For Hf3TiO8 (Immm), the strain along [100] under uniaxial stress is sought that yields a volume per atom of 12.057 Å³, with a tolerance of 0.010 Å³. Answers are obtained from PET-OMat-S calculations carried out with UPET. The set of settings at which runs were possible comprises -3, -1.5, 0, +1.5 and +3 % and no others.

An initial calculation at 0 % yields 12.194 Å³. The value obtained so far is too high. Since stretching a crystal usually gives it more volume, the next run used -1.5 %, which gave 12.127 Å³. A linear estimate from the last two runs gives about -3.1 %. The nearest setting that can be used is -3 %, yielding 12.059 Å³. With this result inside the tolerance, the search is complete after three runs in total.